Selecting from crystals of space group P6/mmm by density

Among 15 crystals of space group P6/mmm, one with a density within 0.400 g/cm³ of 7.231 g/cm³ is sought. Calculations with TPSS in VASP are run for one candidate at a time.

The mean atomic mass is already known for every candidate and is listed below.

```
candidate  mean atomic mass (u)
IrPb                      199.7
BaC2                       53.8
YMn6Sn6                    87.0
In2Ni3Au                  100.4
YbPt5                     191.4
TlBi2                     207.4
BaAs2                      95.7
In                        114.8
CaGa2                      59.8
TlSb2                     149.3
SrGa2                      75.7
HfB2                       66.7
HfPt6Si6                  116.7
YMn6Ge6                    65.7
BaSi2                      64.5
```

Among crystals of space group P6/mmm, a higher mean atomic mass has mostly gone with a higher density in earlier results, and the search uses this as a guide.

1. First in line is TlSb2, with a density of 8.652 g/cm³.
2. Too high. The search turns to HfPt6Si6, whose mean atomic mass of 116.7 u is lower, and finds 12.481 g/cm³.
3. Contrary to the rule of thumb, HfPt6Si6 took the value further from the target. Clearly mean atomic mass does not decide everything, and the search continues. With the result too high, BaC2 follows, having a lower mean atomic mass of 53.8 u. It gives 7.190 g/cm³.

This is the crystal that was looked for, so the search ends here.